**Search over thickness of a film with (110) faces for a chosen electron affinity in BeS (zinc blende)**

The aim is to find the thickness of a film with (110) faces at which the electron affinity of BeS (zinc blende) reaches 3.526 eV, to within 0.030 eV. The electron affinity is calculated with r2SCAN in GPAW. The structures used had previously been relaxed with PBE. Calculations are available only at the following settings: 5.2, 8.6, 12.1 and 15.5 Å.

A first calculation at 8.6 Å gives 3.627 eV.
This is too high, and one run does not show which way to move, so a second run is made at 12.1 Å. It gives 3.584 eV.
That moved towards the target without reaching it, so the search goes further, to 15.5 Å, which gives 3.505 eV.
This is within the tolerance, and the search ends after three runs.